This section searches 11 crystals of space group P-4m2 for a maximum zone-centre phonon frequency without LO shift of 612.15 cm⁻¹, within 20.00 cm⁻¹. Each candidate is calculated in turn with PBE in Quantum ESPRESSO. For each candidate, the volume per atom is already known from previous calculations. The table collects these values.

```
candidate   volume per atom (Å³)
In2SbAs                     32.9
In2AsN                      22.0
HfGeO4                      10.9
YTaO4                       11.6
Na2InAgP2                   21.9
Hg2TeSe                     33.6
YNbO4                       11.7
GaInN2                      13.8
NbSiC2                      12.5
LuTaO4                      11.2
Hf2NiPtGe2                  18.3
```

The choice of candidates is guided by earlier results. For crystals of space group P-4m2, those with a larger volume per atom mostly have a lower maximum zone-centre phonon frequency without LO shift.

The first candidate is Hf2NiPtGe2. Its maximum zone-centre phonon frequency without LO shift comes out as 234.09 cm⁻¹.

The target is higher than this. A smaller volume per atom is needed. LuTaO4, with 11.2 Å³, yields 646.78 cm⁻¹.

A straight line through the last two results puts the target at a volume per atom of about 11.8 Å³. Among the remaining candidates, YNbO4 comes nearest, at 11.7 Å³. It gives 625.02 cm⁻¹.

The target of 612.15 cm⁻¹ is reached within the tolerance. This crystal is the answer, found after three runs.